### Which biaxial strain in the (0001) plane gives Si2SnC3 (P3m1) the band gap we want?

The task is to find the biaxial strain in the (0001) plane at which Si2SnC3 (P3m1) has a band gap of 0.47 eV, within 0.02 eV, using PBEsol calculations in FLEUR MaX-R8.1. Before these calculations, the crystal structures had been relaxed with PBE. Not every setting is open to calculation. Runs can be carried out at -3, -2, -1 and 0 % only.

Starting at -2 %, the calculation gives 0.15 eV. With the value too low and no direction yet known, the next calculation goes to -1 %. It returns 0.32 eV. By a linear estimate from the last two runs, the target lies near -0.1 %. The run at 0 %, the nearest setting available, gives 0.47 eV. That meets the target within the tolerance, so no further runs are needed.